The task is to find the biaxial strain in the (100) plane that brings the minimum direct gap of Al3GaSb3As (Cm) to 0.317 eV within 0.020 eV. I use PBEsol in VASP for each run. Runs are only possible at -2, -1, 0, +1 and +2 %.

At −1 % I obtain 0.453 eV. Too high. I need a second run to see which way to move, and at 0 % I obtain 0.383 eV. A straight line through the last two runs reaches the target at about +0.9 %. The nearest available setting is +1 %, which gives 0.307 eV. With this I have met the target of 0.317 eV after three runs.